# Selecting from crystals that contain vanadium on the basis of formation energy

The aim is to identify, from 11 crystals that contain vanadium, a crystal whose formation energy equals 0.4013 eV/atom with a tolerance of 0.0600 eV/atom. Candidates are calculated one after another with PBE in CP2K. The candidates are listed below together with their mean nearest-neighbour distance, as obtained in earlier calculations.

| candidate | structure | mean nearest-neighbour distance (Å) |
|---|---|---|
| Li4Hf2TaV | Pmm2 | 2.7522 |
| Ta2V2CN3 | C2/m | 2.1042 |
| Ti2NbVSi4 | Pmmm | 2.5545 |
| ScVSbP | P6_3mc | 2.5272 |
| Y2VInO7 | Cm | 1.9310 |
| VGeSnC | Pmm2 | 2.1476 |
| V4ZnPbC2 | P-6m2 | 2.2549 |
| Ta5VC2N4 | Cm | 2.0520 |
| TaV | Cmmm | 2.7068 |
| VIr3O8 | C2/m | 1.9485 |
| VSi4SnC4 | Imm2 | 2.0102 |

In the case of crystals that contain vanadium, earlier work shows that a larger mean nearest-neighbour distance is largely associated with a higher formation energy, and the search is steered accordingly. The first candidate, VIr3O8, gives a formation energy of −1.1921 eV/atom. Since the result lies below the target, the next candidate should have a larger mean nearest-neighbour distance. The choice is ScVSbP (2.5272 Å), giving −0.8228 eV/atom. As this falls short of the target, a crystal with a larger mean nearest-neighbour distance is chosen next: Li4Hf2TaV, with 2.7522 Å, which gives 0.4126 eV/atom. The target is reproduced within the tolerance, and this crystal is accordingly selected.